# Which of the sheets that contain tin has the ionisation energy I need

Which of these 10 sheets that contain tin has an ionisation energy of 7.279 eV, within 0.100 eV? I calculated the ionisation energy with HSE06@PBE in GPAW, one candidate at a time. The crystal structures were relaxed with r2SCAN+D3(BJ) before these calculations. The table below gives the band gap of each candidate, taken from earlier calculations.

```
candidate	form	band gap (eV)
PtSnS4	2 layers	1.84
SnPbI6	2 layers	1.45
Pt2SnSe4S2	single layer	2.35
GeSn3Se8	2 layers	0.97
SnO2	single layer	4.42
ZrHfSn2S8	2 layers	2.19
SnSe2	turned 180°, Se over Se	1.33
PtSn2S6	2 layers	2.29
SnS2	3 layers	2.38
SnF4	4 layers	5.83
```

For sheets that contain tin, earlier results point to a pattern: a larger band gap usually comes with a higher ionisation energy. That is what I went by here. The search starts at SnO2, whose ionisation energy is 9.660 eV. Since the result is above the target, I picked SnS2, with a smaller band gap of 2.38 eV. Its result is 7.306 eV. This is the crystal I was looking for, so the search ends here.